At which biaxial strain in the (0001) plane does Si7Ge4SnC4 (P3m1) attain a strain normal to the plane of 1.0 % (tolerance 0.1 %)? This is addressed with PET-OMat-S calculations performed in UPET. Calculations are available only at the following settings: -1.6, -0.8, +0.8 and +1.6 %.

Starting at −0.8 %, the calculation returns 0.5 %. The result so far is too low. Given that a crystal that is stretched in a plane usually gets thinner across it, −1.6 % is chosen next and yields 1.0 %. This lies within the tolerance, and the search ends.